We look for the biaxial strain in the (100) plane at which AlGaInN3 (Cc) has a minimum direct gap of 1.334 eV, within 0.020 eV. The runs use PBEsol in Quantum ESPRESSO 7.5. Runs can be carried out at -1.2, 0, +1.2 and +2.4 % and at no other setting.

A first calculation at −1.2 % returns 1.726 eV.

The first run lies at a limit of the range, and its result is too high. Only one direction is left. The run at +1.2 % gives 1.496 eV.

A line through the last two points meets the target at about +2.9 %. The run at +2.4 %, the nearest setting, yields 1.322 eV.

The deviation from the target 1.334 eV is within the tolerance. The search ends here.